We sought the thickness of a hydrogen-capped film with (001) faces at which the electron affinity of Ge (P4_32_12) reaches 3.709 eV, within 0.030 eV. The electron affinity was calculated with PBE in SIESTA. Only 5.4, 7.2, 9 and 10.7 Å are available as settings for the runs.

We started at 7.2 Å. This gives 3.606 eV. Since the result is too low, we tried 5.4 Å to see the trend. It gives 3.289 eV.

The step was in the wrong direction. A run at 9 Å, on the other side, gives 3.707 eV. At 9 Å, the value of 3.707 eV meets the target of 3.709 eV.